**Selecting among crystals of four elements a crystal with a prescribed effective electron mass**

Among 14 crystals of four elements, one is sought whose effective electron mass equals 0.621 mₑ within 0.040 mₑ. The candidates are calculated one after the other with PBE in VASP. The geometries used here come from a relaxation carried out beforehand with PBEsol.

Earlier calculations give the following values of band gap for the candidates.

\begin{tabular}{lrr}
\hline
candidate & structure & band gap (eV) \\
\hline
Sc2AlInN4 & Pmmm & 0.86 \\
LaAl2BiO6 & P4/nbm & 2.99 \\
Ba2TiSnO6 & Amm2 & 2.29 \\
GaIn2BN4 & Pm & 0.76 \\
HfTiPb2O6 & R3m & 2.57 \\
Sr2LaTaO6 & Pmm2 & 2.51 \\
AlGaAsP & Pc & 1.21 \\
Hf2SiGeO8 & Immm & 1.64 \\
SrZrAl2O6 & R32 & 3.61 \\
BaSrZr2O6 & P4/mmm & 3.28 \\
KNaPdH4 & I-4m2 & 2.34 \\
Na2TaNbO6 & P4/m & 1.99 \\
AlInCu2O4 & R-3m & 0.78 \\
Zn2CdHgS4 & P3m1 & 0.80 \\
\hline
\end{tabular}

The choice is guided by earlier results for crystals of four elements: where the band gap is larger, the effective electron mass is mostly larger as well. Starting with Zn2CdHgS4, the calculated effective electron mass is 0.117 mₑ. The result lies below the target. The next choice is therefore Na2TaNbO6, whose band gap of 1.99 eV is larger. Its result is 0.426 mₑ. A straight line through the last two results puts the target at a band gap of about 2.74 eV. Of the crystals left, HfTiPb2O6 comes nearest, with 2.57 eV. It gives 1.226 mₑ. The last two results, joined by a straight line, point to a band gap of about 2.13 eV. The nearest candidate left is Ba2TiSnO6 (2.29 eV), which gives 0.426 mₑ. The last two results suggest, by a linear estimate, a band gap of about 2.36 eV. KNaPdH4 is closest among those left, at 2.34 eV. It yields 0.615 mₑ. This crystal is therefore the one sought, and the search ends.